This entry records a search over share of Cd replaced by Zn for CdS (zinc blende). The target is a mean nearest-neighbour distance of 2.3496 Å, within 0.0100 Å, and each run is a PBEsol calculation in Quantum ESPRESSO 7.5. The available runs cover 0, 25, 50, 75 and 100 % and nothing in between.

The first run, at 0 %, gives 2.5263 Å.

My first run used a setting at one end of the available range, and the value came out too high. That left only the settings on one side. I ran 25 % next, and it gave 2.4076 Å.

The value moved toward the target but not enough, so I try 75 %, further along. It gives 2.3511 Å.

That is close enough, so no further runs were needed.

For reference, here are all the runs from this entry, in the order they were made.

```
share replaced (%)  mean nearest-neighbour distance (Å)
0                                                2.5263
25                                               2.4076
75                                               2.3511
```